### Crystals of space group P4/mmm: selection by formation energy

Which of 14 crystals of space group P4/mmm has a formation energy of -2.6760 eV/atom, within 0.1000 eV/atom? Candidates are run in turn with PBE in SIESTA. The mean atomic mass is already known for all candidates and is listed as follows.

\begin{tabular}{lr}
\hline
candidate & mean atomic mass (u) \\
\hline
HgRu2Si & 108 \\
Ba2RuSnO6 & 59 \\
TaPtSi2 & 108 \\
TiNbC2 & 41 \\
Ca4Sc2Mn2O11 & 28 \\
SrLi4Se2Br2 & 48 \\
MgVPBr & 47 \\
NiPt2Ru & 137 \\
La2AsN & 92 \\
HfMoN2 & 76 \\
Ca2NbFeO6 & 32 \\
K2AlF5 & 25 \\
TiTaPb2O6 & 74 \\
ScAlN2 & 25 \\
\hline
\end{tabular}

Among crystals of space group P4/mmm, a higher mean atomic mass has mostly gone with a higher formation energy in earlier results, and the search uses this to choose the next candidate.

The first candidate is NiPt2Ru. Its formation energy comes out as 0.1213 eV/atom. The result is too high. TiNbC2, with a lower mean atomic mass (41 u), follows and gives -0.8182 eV/atom. The value exceeds the target. Next is K2AlF5, which has a lower mean atomic mass (25 u). Result: -3.3494 eV/atom. A straight line through the two latest points meets the target near a mean atomic mass of 29 u, so Ca4Sc2Mn2O11 (28 u) is chosen. Result: -2.7249 eV/atom. The value agrees with -2.6760 eV/atom within tolerance, which identifies this crystal as the one being searched for.